At which biaxial strain in the (001) plane does the volume per atom of GeSn (Cm) come to 23.781 Å³? The tolerance is 0.020 Å³. Runs are done with PBE in VASP 6.6.1. Calculations can be done for -1, -0.5, 0, +0.5 and +1 % and for no other settings.

At +1 %, the first calculation gives 24.258 Å³. The result is too high. From physics, stretching a crystal usually gives it more volume. That points to +0.5 % as the next setting. +0.5 % gives 24.136 Å³.

A straight line through the last two runs reaches the target at about −0.95 %. The nearest available setting is −1 %. It gives 23.775 Å³. The target was 23.781 Å³. This result is within the tolerance. No further runs are needed.

Below is the full list of runs, kept in the order they were made.

```
strain (%)  volume per atom (Å³)
1                         24.258
0.5                       24.136
−1                        23.775
```